This search covers 15 crystals that contain indium. The target is a band gap of 1.50 eV, within 0.06 eV. We run PBE in CP2K 2026.2 for one candidate at a time. We did not relax the structures with the same method. The relaxation was done before, with PBEsol.

The mean atomic mass of each candidate is already known. It is listed below.

| candidate | mean atomic mass (u) |
|---|---|
| Y3Al2InN6 (P3m1) | 43 |
| AlGa2In2As5 (Imm2) | 77 |
| AlInS3 (R3c) | 48 |
| ScIn3N4 (Pm) | 56 |
| In6Te7 (P2_1/m) | 122 |
| Al2Ga2InN5 (R3m) | 38 |
| Sc6InB2Sb (P4/mmm) | 53 |
| InAu3 (Pmmn) | 176 |
| AlInSbAs (R3m) | 85 |
| ScAlInN3 (I4mm) | 38 |
| ScInN2 (Pm) | 47 |
| NbIn2Ni9 (P4/mmm) | 71 |
| Al2GaInO6 (Pm) | 33 |
| NaLiIn2Se4 (I-4) | 72 |
| In4P3N (P-43m) | 71 |

Which candidate comes next? For crystals that contain indium, earlier results help. A higher mean atomic mass there mostly means a smaller band gap. For InAu3, the first candidate, the band gap is 0.00 eV. The value is below the target. So the next crystal should have a lower mean atomic mass. In6Te7 has 122 u, and it gives 0.00 eV. This is too low. So we pick a crystal with a lower mean atomic mass: Sc6InB2Sb, with 53 u. It gives 0.00 eV. The result is too low. Next comes a crystal with a lower mean atomic mass. We take Al2Ga2InN5 (38 u) and get 1.46 eV. This matches the target of 1.50 eV. The search ends here.